Target: a net spin moment per atom of 1.254 μB, within 0.050 μB. The candidates are 12 crystals of space group P-4m2. Their net spin moment per atom is calculated one by one with r2SCAN+rVV10 in VASP. All structures had first been relaxed with PBEsol.

The density of states near the Fermi level of every candidate is known from earlier calculations. It is listed below.

| candidate | DOS within 0.2 eV of the Fermi level (states/eV per atom) |
|---|---|
| Li2VSe2 | 0.3 |
| TiNbO4 | 0.6 |
| FeCo3Ni3Pd | 0.9 |
| MnFeCo2Ni4 | 0.7 |
| FeCo2Ni4Pt | 0.8 |
| MnFeCo3Ni3 | 0.7 |
| Ca2FeMoSi2 | 0.5 |
| MnFeNi3Pd3 | 0.5 |
| MnAl2FeSn2 | 0.5 |
| MnCoNi3Pd3 | 0.6 |
| Fe2Co3Ni3 | 0.6 |
| Li2CrSe2 | 0.4 |

Earlier results cover crystals of space group P-4m2. In them, a larger net spin moment per atom usually accompanies a higher density of states near the Fermi level. That trend guides which candidate comes next. Li2VSe2 is calculated first. Its net spin moment per atom is 0.600 μB. The value falls short. A higher density of states near the Fermi level should help. Ca2FeMoSi2 has 0.5 states/eV per atom and gives 0.372 μB. Against the rule of thumb, Ca2FeMoSi2 moved the value away from the target. The density of states near the Fermi level does not settle everything. The search carries on. With the result too low, we turn to FeCo2Ni4Pt, which has a higher density of states near the Fermi level (0.8 states/eV per atom). Result: 1.242 μB. It matches the target of 1.254 μB. The search stops after three runs.